Band gap of Zr3HfO8 (I-42m) as a function of share of Zr replaced by Ti

At which share of Zr replaced by Ti does the band gap of Zr3HfO8 (I-42m) reach 3.326 eV, within 0.080 eV? We answer this with PBEsol calculations in VASP 6.6.1. Calculations are available only at 0, 33.3, 66.7 and 100 %.

A first calculation at 0 % yields 4.091 eV.

An end setting was tried first, and its result exceeded the target. Settings on one side are left, so 66.7 % is run next, yielding 3.162 eV.

With the target enclosed by 0 % and 66.7 %, the next run is at 33.3 %. The result is 3.366 eV.

This satisfies the tolerance, and the search is complete after three runs.

By interpolation, the value 3.326 eV itself corresponds to about 39.8 %.

The complete sequence of runs is given in the following table.

| share replaced (%) | band gap (eV) |
|---|---|
| 0 | 4.091 |
| 66.7 | 3.162 |
| 33.3 | 3.366 |